In this example we had 12 crystals of space group P4/mmm and wanted to find one with a formation energy of -0.504 eV/atom, within 0.100 eV/atom. We calculated the formation energy with r2SCAN in VASP, one candidate at a time. Earlier calculations had given us the mean nearest-neighbour distance for each candidate. The table below lists them.

| candidate | mean nearest-neighbour distance (Å) |
|---|---|
| Sc5GaP6 | 2.6395 |
| LuAl2GaO6 | 1.9684 |
| Sr2TiNbO6 | 2.1350 |
| Zr3Pd5 | 2.7986 |
| Ga2TeS | 2.7891 |
| Ta2Al5Pt | 2.7308 |
| HfNbRu2Mo4 | 2.7344 |
| NaSn2BiO6 | 2.1695 |
| Sr3ZrHf2O9 | 2.2257 |
| MgCdS2 | 2.6740 |
| SrZr2SnO6 | 2.2437 |
| SrZr2PbO6 | 2.2453 |

Among crystals of space group P4/mmm, a larger mean nearest-neighbour distance had mostly gone together with a higher formation energy in earlier results. This pattern helped us decide which candidate to try.

We started with Ga2TeS. Its formation energy was -0.245 eV/atom.

Since the value was too high, the next candidate needed a smaller mean nearest-neighbour distance. We took Ta2Al5Pt (2.7308 Å), which gave -0.325 eV/atom.

The last value was too high, so we looked for a smaller mean nearest-neighbour distance. With 2.6740 Å, MgCdS2 fit, and it gave -1.167 eV/atom.

This search did not find a crystal, and it is worth seeing why it stopped. The results so far, read through the search rule, placed the wanted mean nearest-neighbour distance between 2.6740 Å and 2.7308 Å, and no untried candidate lay in that range. The closest one was Ta2Al5Pt, with -0.325 eV/atom. In total the search took three runs.